**Searching crystals of space group P2_1 for a target effective electron mass**

Which of the 10 crystals of space group P2_1 reaches an effective electron mass of 0.360 mₑ, within 0.060 mₑ, follows from calculations with PBE in GPAW, run for one candidate at a time.

The following table gives the minimum direct gap of each candidate from earlier calculations.

| candidate | minimum direct gap (eV) |
|---|---|
| SiGeS4 | 1.9 |
| CsAsH2O4 | 3.9 |
| KAgGeS3 | 1.7 |
| Ba2Al4AsP3 | 1.1 |
| NaAgGeS3 | 1.3 |
| ZnTl2Cl4 | 4.0 |
| LuTaO4 | 3.3 |
| LiAgGeS3 | 1.5 |
| Hf2S3O | 1.6 |
| ScTaO4 | 3.2 |

Among crystals of space group P2_1, a larger minimum direct gap mostly goes with a larger effective electron mass, according to earlier results. The search uses this to choose candidates.

A calculation for CsAsH2O4, the first candidate, gives an effective electron mass of 0.574 mₑ.

Too high. A candidate with a smaller minimum direct gap follows, namely LuTaO4 at 3.3 eV, and yields 1.849 mₑ.

Against the rule of thumb, LuTaO4 lands further from the target. The minimum direct gap is not all that counts. Since the value lies above the target, the search picks NaAgGeS3, whose minimum direct gap of 1.3 eV is smaller. It gives 0.277 mₑ.

By a linear estimate, the target corresponds to a minimum direct gap of about 1.4 eV. Of the candidates left, LiAgGeS3 with 1.5 eV comes closest and returns 0.324 mₑ.

With this match, the search concludes after four runs.